**Finding the biaxial strain in the (100) plane at which Si2GeC (I-42d) reaches a given strain normal to the plane**

The target is a strain normal to the plane of −0.7 % for Si2GeC (I-42d), within 0.1 %, and the setting to find is the biaxial strain in the (100) plane. The runs used PET-OMat-S in UPET 0.3.1. Runs are possible only at -1.5, -0.75, +0.75 and +1.5 %.

Starting at +0.75 % gives −0.5 %. The value so far is too high. Since a crystal that is stretched in a plane usually gets thinner across it, the next run was +1.5 %, which gave −1.1 %. No setting reaches the target of −0.7 % within the tolerance. The target lies between the results for +0.75 % and +1.5 %, which are neighbouring settings, but neither result is close enough. The closest is +0.75 %, at −0.5 %. A straight line between the two results reaches −0.7 % at about +1.00 %.